Search for a target linear thermal expansion coefficient at 300 K among crystals of space group P6_3/mmc

We looked for a linear thermal expansion coefficient at 300 K of 4.21 ×10⁻⁶/K, within 0.70 ×10⁻⁶/K, among 12 crystals of space group P6_3/mmc. One candidate at a time was calculated with PET-OMAD-S in UPET 0.3.1. For each candidate, the bulk modulus has been calculated previously. The values are collected below.

```
candidate  bulk modulus (GPa)
BaO                      59.2
BaAgSb                   40.8
AlAgO2                  165.0
BaAgBi                   35.7
GaAuO2                  166.6
KHgAs                    29.0
AlInO3                  192.0
Nb2BAs                  180.9
InAgO2                  120.5
SrLiP                    44.7
BaAgAs                   48.8
OsB2                    304.3
```

Among crystals of space group P6_3/mmc, a higher bulk modulus mostly goes with a smaller linear thermal expansion coefficient at 300 K, according to earlier results. We use this to guide the search.

We started with AlInO3, which gave 5.48 ×10⁻⁶/K.

Since the value was above the target, we chose a crystal with a higher bulk modulus. The choice was OsB2, at 304.3 GPa, which gave 4.55 ×10⁻⁶/K.

It is therefore the crystal that was looked for. The search required two runs.